For BaSrHf2O6 (Imm2), the pressure is to be found at which the band gap equals 3.849 eV within 0.020 eV. Runs are made with vdW-DF-C09 in SIESTA. No settings other than 0, 5, 10 and 20 GPa are available for runs.

A first calculation is made at 0 GPa, with the result 3.815 eV.

At the outermost setting used in the first run, the value came out too low, which leaves only the settings on one side. Of these, 5 GPa is taken next and gives 3.899 eV.

No available setting gives a result within the tolerance. The target of 3.849 eV lies between the results for 0 GPa and 5 GPa, which are neighbouring settings, but neither result is close enough. The closest is obtained at 0 GPa, with 3.815 eV. A straight line between the two results reaches the target at about 2.0 GPa.